### Finding the biaxial strain in the (0001) plane that gives SiSnC2 (P3m1) a chosen band gap

The question here is at which biaxial strain in the (0001) plane the band gap of SiSnC2 (P3m1) reaches 1.891 eV, within 0.007 eV. We answer it with calculations using HSE06@PBE in GPAW 26.7.0. The crystal structures were relaxed beforehand with a different method, PBE. Results can be looked up for the settings -1.6, -0.8, 0, +0.8 and +1.6 %, but not for any intermediate setting.

The search begins with a run at 0 %. The result is 2.019 eV. The result is above the target. A single run does not tell us the direction, so a second one follows at −0.8 %, giving 1.988 eV.

That moved in the right direction but fell short, so we go on to −1.6 % and get 1.893 eV. That is close enough to the target of 1.891 eV, and the search ends after three runs.